# YSc2N3 (C2/m): finding the biaxial strain in the (100) plane that gives the wanted mean nearest-neighbour distance

To find the biaxial strain in the (100) plane at which the mean nearest-neighbour distance of YSc2N3 (C2/m) comes to 2.2982 Å (within 0.0009 Å), I ran PBE calculations in Quantum ESPRESSO. Keep in mind that calculations could only be done for -0.5, 0, +0.5 and +1 %.

Starting at 0 %, the result is 2.2916 Å. The value so far is too low. Since stretching a crystal usually moves its atoms apart, the next setting to try is +1 %, which gave 2.3026 Å.

Linearly, the last two runs point to about +0.60 %. I used +0.5 %, the nearest setting, and got 2.2978 Å. Close enough: the result is within tolerance, and three runs were needed in total.